The question here is which of 11 films with (101) faces has an electron affinity of 6.594 eV, within 0.090 eV. The electron affinity is calculated one candidate at a time with PBEsol in VASP 6.6.1. For each candidate, the band gap has been calculated before, and the values are given in the table below.

```
candidate         crystal structure                    film  band gap (eV)
Cs2RbIn3Te6(101)                  –  8 Å, Cs at the surface            1.3
TiO2(101)                  P4_2/mnm                   7.4 Å            1.9
ZrGeO4(101)                  I4_1/a                   4.4 Å            3.3
BaSrCl4(101)                 P4/mmm                   8.2 Å            5.2
Hf3Se2O4(101)                     –  9 Å, Se at the surface            1.3
Sc2BiSeBrO3(101)                  –  7 Å, Se at the surface            2.6
HfGeO4(101)                  I4_1/a                  13.2 Å            3.4
SnF2(101)                  P4_12_12                   8.6 Å            3.4
ZnIn2Se4(101)                 I-42m                  10.2 Å            1.1
SnO2(101)                    rutile                  10.7 Å            0.8
TlS(101)                     I4/mcm                   5.1 Å            1.3
```

For films with (101) faces, previous calculations suggest that a larger band gap usually goes together with a smaller value of the electron affinity. The search made use of this trend. Starting with Hf3Se2O4(101), the electron affinity comes out as 4.519 eV. The value is too low. The next choice is therefore SnO2(101), which has a smaller band gap of 0.8 eV, and its result is 6.568 eV. This result is close enough to the target of 6.594 eV, so the search ends with this crystal after two runs.